This part of the work searches over pressure for Zn4Te2SeS (Amm2) until its mean nearest-neighbour distance matches 2.374 Å to within 0.003 Å, using PBEsol calculations in Quantum ESPRESSO 7.5. We can carry out the calculations at 0, 2, 4 and 6 GPa, and at no other settings.

First up is the run at 0 GPa, which gives 2.445 Å. So far the result is too high. Since pressure usually brings the atoms closer together, we moved to 4 GPa next, and that gave 2.396 Å. A straight line through the last two runs reaches the target at about 5.8 GPa. The nearest setting we can use is 6 GPa, which gives 2.376 Å. We are now within the tolerance of the target, so no further runs are needed. In total the search took three runs.